# Lattice parameter b of Ti2NiMo3 (Cm) as a function of pressure

Question: at which pressure does the lattice parameter b of Ti2NiMo3 (Cm) reach 2.638 Å, within 0.001 Å? Calculations with PBE in VASP answer it. The calculations can be done at 0, 1.5, 3 and 6 GPa and at no other setting.

At 0 GPa, the first run gives 2.652 Å. Because pressure usually shortens the lattice parameters and the current value is too high, the next setting to try is 1.5 GPa. This yields 2.645 Å. From the last two runs, a straight line puts the target at about 3.0 GPa. At 3 GPa the value is 2.638 Å. The run at 3 GPa gives 2.638 Å. This meets the target of 2.638 Å. The search took three runs.

All runs are collected below. They appear in the order in which they were made.

```
pressure (GPa)  b (Å)
0               2.652
1.5             2.645
3               2.638
```